Finding the biaxial strain in the (100) plane at which ScNbPb2O6 (Amm2) has a given volume per atom

Exercise: at which biaxial strain in the (100) plane does the volume per atom of ScNbPb2O6 (Amm2) reach 14.083 Å³, within 0.040 Å³? We answer this with calculations using PBE in VASP. The runs can be done at -4.5, -3, -1.5 and 0 %. No other settings are possible.

The first setting is 0 %. The value there is 14.383 Å³. The value so far is too high. We know that stretching a crystal usually gives it more volume. So the next setting is −1.5 %, on the side this points to. It gives 14.101 Å³. This is within the tolerance, so the search ends.